**Matching a prescribed minimum optical phonon frequency within a set of crystals that contain aluminium**

Among 13 crystals that contain aluminium, the aim is to find one with a minimum optical phonon frequency of 32 cm⁻¹, within 6 cm⁻¹, calculating one candidate at a time with CHGNet 0.3.0+D3(BJ) in the chgnet package. The table below lists the mean nearest-neighbour distance of each candidate, taken from earlier calculations.

| candidate | structure | mean nearest-neighbour distance (Å) |
|---|---|---|
| Sc2AlN3 | P-3m1 | 2.146 |
| Al2GaAsP2 | Imm2 | 2.364 |
| AlInP2 | R3m | 2.400 |
| Al4Te2SeS | P3m1 | 2.508 |
| AlInAs2 | R3m | 2.493 |
| LiAlO2 | R-3m | 1.963 |
| YAl2N3 | P3m1 | 1.944 |
| Sc2AlN3 | Immm | 2.107 |
| Sc3Al3WO12 | R3 | 1.921 |
| ScAl2N3 | P3m1 | 1.919 |
| Al4SbAsP2 | Pmm2 | 2.399 |
| Al2GaN3 | P3m1 | 1.897 |
| InAlN2 | P3m1 | 1.959 |

Within crystals that contain aluminium, earlier results show that the minimum optical phonon frequency is mostly lower where the mean nearest-neighbour distance is larger. This tendency guides the selection. For Sc2AlN3 (Immm), the first candidate, the minimum optical phonon frequency comes out as 188 cm⁻¹. With the value too high, Al4Te2SeS follows, having a larger mean nearest-neighbour distance of 2.508 Å. It gives 13 cm⁻¹. Linear estimation from the last two results gives a mean nearest-neighbour distance of about 2.464 Å. Of the remaining crystals, AlInAs2, at 2.493 Å, lies nearest, and it yields 31 cm⁻¹. Here the tolerance is met, and this crystal is the one that was looked for.